Among 8 crystals with the rock-salt structure, one with a Fermi velocity of 4.65 ×10⁵ m/s, within 0.20 ×10⁵ m/s, was sought. Candidates were calculated one after another with LDA, using ABINIT 10.8.3. All crystals were taken in structures that had already been relaxed with r2SCAN. Below, the already known mean atomic mass is listed for every candidate.

```
candidate,mean atomic mass (u)
CuO,39.77
ZrN,52.62
CdTe,120.00
CoO,37.47
SiSn,73.40
NbC,52.46
NbP,61.94
HfN,96.25
```

In earlier results for crystals with the rock-salt structure, those with a higher mean atomic mass tended to have a higher Fermi velocity. Candidates were chosen with this in mind.

For the first candidate, NbP, the result was 6.58 ×10⁵ m/s. A candidate with a lower mean atomic mass was needed because the result was too high. NbC, with 52.46 u, gave 8.00 ×10⁵ m/s. NbC went against the expected trend, moving away from the target, which showed that more than the mean atomic mass mattered. Since the value exceeded the target, the next candidate was CoO, with a lower mean atomic mass of 37.47 u. Its result was 1.39 ×10⁵ m/s. The straight line through the last two points reached the target at a mean atomic mass near 44.86 u. The next candidate was therefore CuO, whose mean atomic mass is 39.77 u. It gave 4.70 ×10⁵ m/s. The crystal therefore met the requirement, and the search stopped here.